To find a crystal with an elastic constant C11 of 217.19 GPa, within 7.00 GPa, among 10 crystals that contain lead, we calculate the elastic constant C11 of the candidates one by one, with MACE-MPA-0 in MACE 0.3.16.

From earlier calculations we already know the volume per atom of every candidate. They are collected here.

```
candidate           volume per atom (Å³)
Mg3PbS4 (R3m)                      26.00
ZnPb2S3 (I4/mmm)                   26.31
Al8InPb3 (P-3m1)                   22.25
CoAuPb4 (I422)                     24.37
La2TiPbO6 (R-3)                    15.35
RbPb2AsBr2 (P-6m2)                 35.30
Pt3SnPbTeS (R3m)                   23.73
Zr4ZnPbC2 (P-6m2)                  17.84
ZrNbPb2O6 (P4/m)                   14.24
Si4Ge5Pb (R3m)                     23.53
```

In earlier results for crystals that contain lead, the volume per atom and the elastic constant C11 mostly move in opposite directions: a larger volume per atom tends to come with a lower elastic constant C11. This informs which candidate we take. Our first choice is Al8InPb3. The result is 51.74 GPa. The value falls short, so we go to La2TiPbO6, whose volume per atom of 15.35 Å³ is smaller. We obtain 216.71 GPa. This crystal satisfies the requirement, and we can stop after two runs.